Screening crystals of two elements for a target density

Which of 12 crystals of two elements reaches a density of 10.343 g/cm³, within 0.300 g/cm³? Candidates are calculated one after another with PBEsol in VASP. The table gives the known mean atomic mass of every candidate.

<table>
<tr><th>candidate</th><th>structure</th><th>mean atomic mass (u)</th></tr>
<tr><td>NbNi4</td><td>I4/m</td><td>65.5</td></tr>
<tr><td>Ga2Pt</td><td>P4/mmm</td><td>111.5</td></tr>
<tr><td>P2Se5</td><td>Fdd2</td><td>65.3</td></tr>
<tr><td>AlCu2</td><td>Cmcm</td><td>51.4</td></tr>
<tr><td>Nb3Ni4</td><td>I4/mmm</td><td>73.4</td></tr>
<tr><td>Cu2Ru</td><td>CdI2 type</td><td>76.1</td></tr>
<tr><td>Nb2Hg</td><td>P6_3/mmc</td><td>128.8</td></tr>
<tr><td>NbMo3</td><td>P2_1/m</td><td>95.2</td></tr>
<tr><td>PdS</td><td>P4_2/m</td><td>69.2</td></tr>
<tr><td>SnO2</td><td>I4/mmm</td><td>50.2</td></tr>
<tr><td>Mg5Cd3</td><td>Pmm2</td><td>57.3</td></tr>
<tr><td>HfW2</td><td>cubic Laves</td><td>182.1</td></tr>
</table>

Earlier results for crystals of two elements show that those with a higher mean atomic mass mostly have a higher density. This guides the choice of the next candidate.

Mg5Cd3 is calculated first and gives 4.474 g/cm³. To raise the value, Ga2Pt (mean atomic mass 111.5 u, so higher) is tried: 10.480 g/cm³. The target is met within the tolerance, and this crystal ends the search.